**Setting the volume per atom of Pt3Sn (Cu3Au type) through the biaxial strain in the (001) plane**

For Pt3Sn (Cu3Au type), find the biaxial strain in the (001) plane that gives a volume per atom of 16.16 Å³, within 0.02 Å³. Method r2SCAN+SOC, program unnamed. Settings other than -1, 0, +1 and +2 % cannot be run.

Run 1, at 0 %, gives 16.28 Å³. Stretching a crystal usually gives it more volume. With the value too high, this points to −1 %, which gives 16.16 Å³. This is within tolerance, and the search ends after two runs.